# Share of In replaced by Ga and the lattice parameter a of InSe (I4/mcm)

Goal: find the share of In replaced by Ga at which the lattice parameter a of InSe (I4/mcm) reaches 7.780 Å, within 0.001 Å. Calculations with PBEsol in the unnamed plane-wave code are used to answer this. Only 0, 25, 50, 87.5 and 100 % are available as settings for the runs.

First run at 25 %: 7.783 Å. Above target so far. To find out which way to go, the next run is at 0 % and gives 7.926 Å. That step went the wrong way, so the next run is on the other side, at 50 %. It gives 7.781 Å. That is within tolerance, so the search stops here.